Adjusting the strain along [111] under uniaxial stress to reach a set density in FeCo (CsCl type)

Using PET-OMat-S in UPET 0.3.1, we determined the strain along [111] under uniaxial stress required for the density of FeCo (CsCl type) to equal 8.237 g/cm³ within 0.009 g/cm³. Runs are available at 0, +1, +2 and +3 % and at no other settings.

At 0 %, the initial run gave a value of 8.303 g/cm³. It is known that stretching a crystal usually lowers its density. With the current value too high, the search moved to +1 %, where the result was 8.258 g/cm³. Since the step did not go far enough, the next point was taken beyond it, at +2 %, giving 8.214 g/cm³. No setting met the tolerance. The target of 8.237 g/cm³ lies between the results for +1 % and +2 %, which are neighbouring settings, but neither result is close enough. The nearer of the two is +1 %, with 8.258 g/cm³, and linear interpolation between them places the target at about +1.5 %.